Search over strain along [110] under uniaxial stress for a set band gap of SnO2 (rutile)

The task is to find the strain along [110] under uniaxial stress for which the band gap of SnO2 (rutile) equals 4.413 eV, allowing 0.010 eV. Runs are done with HISS in the unnamed code. Possible settings for the runs: -0.8, 0, +0.8 and +1.6 % only.

The first calculation, at 0 %, comes out at 4.389 eV. The value is too low, but a single run gives no direction. Tried +0.8 % next and got 4.335 eV. Since the last step went away from the target, the next run is at -0.8 %, on the other side. It gives 4.444 eV. The target of 4.413 eV lies between the results of the neighbouring settings -0.8 % and 0 %. Both fall outside tolerance, so the search stops here. 0 % is the nearer, at 4.389 eV. A straight line between them meets the target at roughly -0.35 %.